Among 9 sheets that contain tellurium, the one with an ionisation energy of 5.006 eV, within 0.030 eV, is sought. The ionisation energy is calculated for one candidate at a time, with r2SCAN in GPAW 26.7.0. A separate method, rev-vdW-DF2, was used earlier to relax the structures.

Earlier work provides band gap for each candidate, as listed in the following table.

| candidate | form | band gap (eV) |
|---|---|---|
| Ge2TeSe | single layer | 0.6 |
| WMoTe2Se2 | 2 layers | 1.1 |
| WTe2 | 4 layers | 1.0 |
| WTeSe | 4 layers | 0.4 |
| MoTe2 | turned 180°, Te over a hollow | 1.1 |
| SnSb2Te4 | parallel, Te over Sb | 0.6 |
| WMoTe4 | 2 layers | 1.1 |
| Pb2TeSe | single layer | 1.1 |
| SnTe | 2 layers | 0.3 |

Earlier results for sheets that contain tellurium show that those with a larger band gap mostly have a higher ionisation energy. This is used to guide the choice. For SnSb2Te4, taken first, an ionisation energy of 4.726 eV is found. This is too low. So a crystal with a larger band gap is taken next: WTe2, with 1.0 eV. It gives 4.741 eV. The result is too low. A larger band gap is therefore sought. MoTe2 is chosen (1.1 eV), and it gives 5.017 eV. The target of 5.006 eV is met by this crystal. The search stops here.